This search looks for the pressure that gives Li2HfF6 (P-31m) an electronic permittivity of 2.389 ± 0.005. The runs are made with PBEsol in Quantum ESPRESSO 7.5. Results can be obtained at 0, 3, 6 and 9 GPa only.

The search begins at 0 GPa, which gives 2.298. At the extreme setting of the first run, the value is too low. This leaves settings on one side only. The search moves to 6 GPa. It gives 2.365.

A linear estimate from the last two runs puts the target at about 8.1 GPa. The closest setting on offer is 9 GPa. It gives 2.390. This is within the tolerance. The search ends.